### Screening films with (110) faces for a target electron affinity

The aim is to identify which of 8 films with (110) faces has an electron affinity of 4.262 eV, within 0.100 eV. The electron affinity is calculated for one candidate at a time, using r2SCAN in VASP. The crystal structures used in these calculations had previously been relaxed with PBEsol. The following table gives the band gap of each candidate, taken from previous calculations.

```
candidate          crystal structure                    film  band gap (eV)
Ti3Sn3Te2S10(110)                  –  8 Å, Te at the surface           0.26
Y2Sc3N5(110)                  I4/mmm                   9.3 Å           0.46
ZrSnS4(110)                        –   8 Å, S at the surface           1.18
GeSnTe2(110)                  P4/mmm                   6.1 Å           0.35
ZrHfO4(110)                   I4_1/a                   7.1 Å           4.06
PbS(110)                   rock salt                  14.6 Å           0.21
PbCl2(110)                  fluorite                  12.2 Å           3.72
Li3Al3Cl2F10(110)                  –  9 Å, Cl at the surface           6.06
```

Previous calculations on films with (110) faces show a tendency for the electron affinity to be smaller when the band gap is larger. This tendency informs the choice of the next candidate.

The first calculation is carried out for Ti3Sn3Te2S10(110) and yields an electron affinity of 5.484 eV. The target has been exceeded, which calls for a larger band gap. The next candidate is PbCl2(110), with 3.72 eV, and the result is 3.092 eV. This is too low, so a crystal with a smaller band gap is chosen next: ZrSnS4(110), with a band gap of 1.18 eV. It gives 5.228 eV. The search ends without a match. Based on the results so far and the rule that guided the search, the wanted crystal should have a band gap between 1.18 eV and 3.72 eV, but none of the remaining candidates falls in that interval. After three runs, the closest result was that of ZrSnS4(110), at 5.228 eV.